The mean nearest-neighbour distance of WS2 (R3m) is to be brought to 2.4118 Å, within 0.0009 Å, by adjusting the shear strain between [1-100] and [11-20]. Each setting is calculated with rev-vdW-DF2 using Quantum ESPRESSO 7.5. Calculations are available only at the following settings: 0, +1.5, +3 and +4.5 %.

A first calculation at +3 % gives 2.4056 Å. That falls short of the target, but one point alone does not indicate which way to go. A second run at +1.5 % gives 2.4113 Å. As this falls within the tolerance, the search is complete.